The in-plane stress of Zr2HfSnO8 (Amm2) was calculated with VASP at the PBE level for several values of the biaxial strain in the (010) plane, until a value of 1.1 GPa was reached within 0.2 GPa. The search is limited to the values -1, -0.5, +0.5 and +1 %, at which calculations can be performed.

The search was started at +1 %, where 1.9 GPa was found. The value obtained so far was too high. Since more stretching needs more tensile stress, the search moved to -0.5 %, which gave -1.1 GPa.

A linear estimate from the previous two runs suggests +0.60 %. Accordingly, +0.5 % was chosen as the nearest available setting, yielding 1.0 GPa. With this value, the target is reproduced within the tolerance, and the search was terminated.